# Finding the biaxial strain in the (10-10) plane that gives Cu6PtRh (P-6m2) a desired in-plane stress

The question here is at which biaxial strain in the (10-10) plane the in-plane stress of Cu6PtRh (P-6m2) reaches 3.78 GPa, within 0.40 GPa. Calculations with SevenNet-l3i5 in SevenNet 0.13.0 are used to answer it. Calculations are available only at the following settings: -2, -1, +1 and +2 %.

A first calculation at -2 % yields -4.08 GPa. With the result too low, we can rely on a simple physical fact: more stretching needs more tensile stress. The setting that this suggests next is -1 %, and it gives -2.02 GPa. Following a straight line through the previous two results leads to about +1.8 %, so the next run is at +2 %. It gives 4.01 GPa. The result lies within the tolerance of the target value, so no further runs are needed.